Picking from crystals of space group R32 by shear modulus

Among 13 crystals of space group R32 I want to find one with a shear modulus of 75.95 GPa, within 2.00 GPa. The shear modulus is computed with SevenNet-0 in SevenNet 0.13.0 for one candidate after another. Here is the formation energy of each candidate, as found in earlier calculations.

| candidate | formation energy (eV/atom) |
|---|---|
| Ba3Cu3SiGe2 | -0.3669 |
| ScInO3 | -2.5614 |
| RbZn2BBr2O3 | -1.8165 |
| ZnSiO3 | -2.0468 |
| ScIn3O6 | -2.0760 |
| Ti3Nb3Bi2 | -0.0639 |
| Al2GaInO6 | -2.3018 |
| Sc2GaInO6 | -2.5969 |
| Zr3Nb3Hg2 | 0.0332 |
| Nb3V3Ga2 | -0.1663 |
| Co5Pd | 0.0418 |
| MgGeO3 | -2.1022 |
| ScGaO3 | -2.6779 |

Within crystals of space group R32, earlier results point to a trend: the formation energy and the shear modulus mostly move in opposite directions. I choose the next candidate with this in mind.

1. My first choice is Sc2GaInO6, with a result of 61.17 GPa.
2. That is too low, so I turn to a crystal with a lower formation energy: ScGaO3, at -2.6779 eV/atom. It gives 76.39 GPa.

That is within the tolerance, so this is the crystal I was looking for.